Screening crystals that contain niobium for mean nearest-neighbour distance

We seek, among 12 crystals that contain niobium, a crystal whose mean nearest-neighbour distance is 2.64 Å to within 0.02 Å. Each candidate is calculated in turn using CHGNet 0.3.0 in the chgnet package. The candidates and their known mean atomic masses:

```
candidate         structure  mean atomic mass (u)
SrNbO3     cubic perovskite                 45.70
TaNbO5                 P2/m                 50.55
NbIr2RuO8              Cmm2                 58.87
NbPbNO2              P4/mmm                 69.22
TaNb3Co8                R3m                 77.59
Ba2NbFeO6            P4/mmm                 51.94
ZrNb3C4                R-3m                 52.25
NbBi2O6                Pbca                 67.43
NbSi6C7                 R3m                 24.68
Ba2ScNbO6            P4/mmm                 50.85
NbC                 WC type                 52.46
NbAs                WC type                 83.91
```

The choice is guided by a trend seen in earlier results for crystals that contain niobium: a higher mean atomic mass mostly comes with a larger mean nearest-neighbour distance.

1. Start with NbPbNO2. The result is 2.22 Å.
2. The result is below target, so a higher mean atomic mass is called for. NbAs has 83.91 u and comes out at 2.64 Å.

The search therefore ends with this crystal.